For CaF2 (fluorite), which share of F replaced by H brings the density to 2.7 g/cm³, within 0.1 g/cm³? Each trial is an r2SCAN calculation in VASP. The available settings are 0, 37.5, 50, 87.5 and 100 %. There are no runs at any other setting.

At 0 %, the result is 3.2 g/cm³.

We started at one end of the settings and landed too high. So the search continues on the only side left, with 37.5 %, giving 2.7 g/cm³. That meets the target of 2.7 g/cm³ within the tolerance, which ends the search.